## Finding the pressure that gives MgZn (CsCl type) a chosen lattice parameter a

We seek the pressure at which MgZn (CsCl type) has a lattice parameter a of 3.144 Å, to within 0.006 Å. The answer comes from PET-MAD-S 1.6 calculations run in UPET. Calculations are available only at 0, 2.5, 5 and 7.5 GPa.

The search begins at 0 GPa, which yields 3.252 Å. So far the value is too high. The relevant fact is that pressure usually shortens the lattice parameters. Accordingly, 2.5 GPa is tried next. Its result is 3.209 Å. The value moved toward the target but did not reach it. A run further along, at 7.5 GPa, gives 3.141 Å. This lies within the tolerance of the target, and the search ends. The exact target of 3.144 Å would correspond to about 7.28 GPa, by interpolation between the runs.